Target: a heat capacity at 300 K of 10.04 J/(K·mol of atoms) for LuH2 (fluorite), give or take 0.05 J/(K·mol of atoms). The setting to find is the share of Lu replaced by Ti. Calculations are done with PBEsol in VASP. The available settings are 0, 25, 50 and 75 %. There are no runs at any other setting.

First run, at 0 %: 10.77 J/(K·mol of atoms).

Too high at an extreme setting means the search can only move one way. The next run uses 50 % and returns 10.07 J/(K·mol of atoms). That is within the tolerance, so the search stops here.